# Screening crystals that contain gallium for a given maximum zone-centre phonon frequency without LO shift

Among 12 crystals that contain gallium, one is sought whose maximum zone-centre phonon frequency without LO shift equals 240.56 cm⁻¹ to within 20.00 cm⁻¹. Calculations with LDA in CP2K are made for a single candidate at a time. The table below lists the known mean atomic mass of each candidate.

```
candidate           mean atomic mass (u)
GaInCu2O4 (C2/m)                      47
GaInTl2Se4 (I-42m)                   114
GaInBiP (Pmm2)                       106
GaIn3Sb4 (P-43m)                     113
Al2GaInN4 (P-4m2)                     37
GaAlAs2 (P3m1)                        62
AlGa2As2P (P3m1)                      58
ScGaN2 (P4/mmm)                       36
Ga2SbP (R-3m)                         73
Ga2SbAs (R3m)                         84
AlGa3Sb4 (P3m1)                       90
Al2GaSb3 (I-4m2)                      81
```

Earlier results for crystals that contain gallium show that those with a higher mean atomic mass mostly have a lower maximum zone-centre phonon frequency without LO shift, and this guides the choice of candidates.

Starting with Al2GaSb3 gives a maximum zone-centre phonon frequency without LO shift of 343.46 cm⁻¹. The result lies above the target. The next choice, AlGa3Sb4, has a higher mean atomic mass of 90 u and gives 328.51 cm⁻¹. Since the result is above the target, GaInBiP is chosen next for its higher mean atomic mass of 106 u. Its result is 298.55 cm⁻¹. This is too high, so a crystal with a higher mean atomic mass comes next: GaInTl2Se4, whose mean atomic mass is 114 u. It gives 254.38 cm⁻¹. This is the crystal that was sought, and the search ends here.